Lattice parameter a of Hf3WO8 (P-4m2) as a function of share of Hf replaced by Zr

This search uses PBEsol in the unnamed plane-wave code to find out at which share of Hf replaced by Zr the lattice parameter a of Hf3WO8 (P-4m2) comes to 3.562 Å, within 0.001 Å. The available settings are limited to 0, 33.3, 66.7 and 100 %.

The search opens with a run at 0 %. The result is 3.555 Å. Run one used an extreme setting, and its value was too low. That leaves settings on one side only, and 33.3 % comes next, giving 3.559 Å.

Drawing a straight line through the last two results puts the target near 58 %. We run the nearest available setting, 66.7 %, and get 3.562 Å. That falls within tolerance, which finishes the search in three runs.